This report tracks a search among 10 films with (110) faces that contain molybdenum for a surface energy of 2.890 J/m² within 0.050 J/m², using PBE in GPAW, one candidate per run. Earlier calculations give the following mean nearest-neighbour distance for the candidates:

| candidate | crystal structure | film | mean nearest-neighbour distance (Å) |
|---|---|---|---|
| Ta2CoMo(110) | Heusler | 8.9 Å | 2.634 |
| TiMoSi2Ge2(110) | F222 | 8.4 Å | 2.531 |
| WMoSi2Ge2(110) | P4mm | 9.3 Å | 2.567 |
| WMoSi4(110) | P4/mmm | 6.8 Å | 2.558 |
| CoNiMo2(110) | Pmmm | 8.6 Å | 2.543 |
| W2Mo(110) | C2/m | 9.0 Å | 2.643 |
| Mo(110) | bcc | 15.7 Å | 2.686 |
| Ni4Mo(110) | I4/m | 4.1 Å | 2.463 |
| MoSi2(110) | I4/mmm | 6.8 Å | 2.568 |
| WMo3(110) | Cmme | 7.8 Å | 2.583 |

Among films with (110) faces that contain molybdenum, a larger mean nearest-neighbour distance has mostly gone with a higher surface energy in earlier results, and the choice follows this. The first calculation, for WMoSi4(110), gives 2.198 J/m². Below target. The next candidate, Ta2CoMo(110), has a larger mean nearest-neighbour distance of 2.634 Å and gives 2.501 J/m². Too low. We move to a larger mean nearest-neighbour distance and take Mo(110) (2.686 Å), which gives 2.879 J/m². This is the crystal that was looked for, and the search ends.